The task was to identify which of 10 crystals that contain carbon has a transverse speed of sound of 6.0 km/s within 0.2 km/s. The transverse speed of sound was computed successively for individual candidates with MACE-MPA-0+D3(BJ) in MACE. The volume per atom of each candidate, known from earlier calculations, is listed in the following table.

| candidate | volume per atom (Å³) |
|---|---|
| YAlCO (P6_3mc) | 13.33 |
| GeC3O8 (C2) | 9.16 |
| Si3GeC4 (P-43m) | 10.72 |
| Ti2CO6 (C2) | 13.35 |
| Si2SnCO8 (C2) | 11.94 |
| NbAlC2 (P6_3mc) | 13.10 |
| GeC (zinc blende) | 12.12 |
| KLaC2O6 (Cm) | 13.86 |
| Si7SnC8 (P3m1) | 11.00 |
| Si3SnC4 (P-43m) | 11.50 |

Earlier results establish a tendency within crystals that contain carbon: those with a larger volume per atom mostly have a lower transverse speed of sound. The candidates were chosen with this in mind.

The calculation for KLaC2O6, taken first, gives 2.3 km/s. To raise the result, we selected a crystal with a smaller volume per atom: Si3GeC4, at 10.72 Å³. Its calculation yields 6.1 km/s. The result lies within the tolerance, and this crystal is therefore the one sought.